## A target density among crystals of space group P-6m2

Target: a density of 3.90 g/cm³, within 0.30 g/cm³. Candidates: 11 crystals of space group P-6m2. Each is calculated in turn with PBE+D3(BJ) in CP2K 2026.2. Known mean atomic mass of the candidates:

| candidate | mean atomic mass (u) |
|---|---|
| Al4SbPS3 | 39.65 |
| GaBPN | 31.38 |
| AlB3As4 | 44.89 |
| InAgAu2 | 154.16 |
| In2SeS | 85.17 |
| HgCdTe2 | 142.05 |
| Rb4PBr | 75.46 |
| AgAu2Sn | 155.13 |
| Rb4PCl | 68.05 |
| Rb4PF | 65.31 |
| GaS | 50.89 |

Earlier results for crystals of space group P-6m2 show that those with a higher mean atomic mass mostly have a higher density. This guides the choice of candidate.

1. The first candidate is GaBPN, with a density of 3.22 g/cm³.
2. Too low. Next comes Al4SbPS3, with a higher mean atomic mass of 39.65 u. Result: 3.22 g/cm³.
3. Since the value is too low, AlB3As4 is tried next for its higher mean atomic mass of 44.89 u. It gives 3.76 g/cm³.

A match. Search finished after three runs.